To locate the biaxial strain in the (001) plane that brings the density of Ga3As2N (I-4m2) to 5.679 g/cm³ (tolerance 0.006 g/cm³), we carried out a series of PBEsol calculations with Quantum ESPRESSO 7.5. Calculations are available only at the following settings: -0.8, 0, +0.8 and +1.6 %.

The first run, at 0 %, gives 5.633 g/cm³. Because stretching a crystal usually lowers its density, a value that is too low indicates on which side the target lies. The next run was therefore made at −0.8 % and yielded 5.678 g/cm³. The result is within the tolerance, so no further runs were required.